Find, with PBE in the unnamed code, the biaxial strain in the (001) plane that gives Sc3In2N5 (I4/mmm) a volume per atom of 12.27 Å³ within 0.01 Å³. The available settings are 0, +0.5, +1 and +1.5 %, and no others.

The run at 0 % comes out at 12.12 Å³.

The current value is too low. As stretching a crystal usually gives it more volume, +1 % is the setting to try next. It gives 12.27 Å³.

This lies within the tolerance. Done after two runs.